How the biaxial strain in the (001) plane sets the mean nearest-neighbour distance of Si5GeC4 (I-4)

In this example, the question is at which biaxial strain in the (001) plane the mean nearest-neighbour distance of Si5GeC4 (I-4) reaches 1.9318 Å, within 0.0009 Å. To answer it, we run calculations with PET-OMAD-S+D3(BJ) in UPET. Before you choose, check which settings are available. The calculations exist only for -1, -0.5, 0, +0.5 and +1 %.

To begin, a run at 0 % yields 1.9363 Å. So far the value is too high. Since stretching a crystal usually moves its atoms apart, the next setting should lie on the side this points to, so we try -0.5 %. It gives 1.9312 Å. This result is close enough to the target of 1.9318 Å, and the search stops here after two runs. To hit 1.9318 Å exactly, interpolation between the runs points to a setting of about -0.441 %.